We look for the share of Se replaced by S at which Sc2Sb2Te3Se3 (single layer) has a lattice parameter a of 3.99 Å, within 0.01 Å, using PBEsol calculations in GPAW 26.7.0. Calculations are available only at the following settings: 0, 33.3, 66.7, 83.3 and 100 %.

Starting at 33.3 %, the run gives 3.95 Å.
The value is below the target, but the direction is not yet known, so we try 66.7 %. This gives 3.93 Å.
That moved away from the target. A run on the other side, at 0 %, gives 3.99 Å.
That falls within the tolerance, which ends the search. It took three runs in total.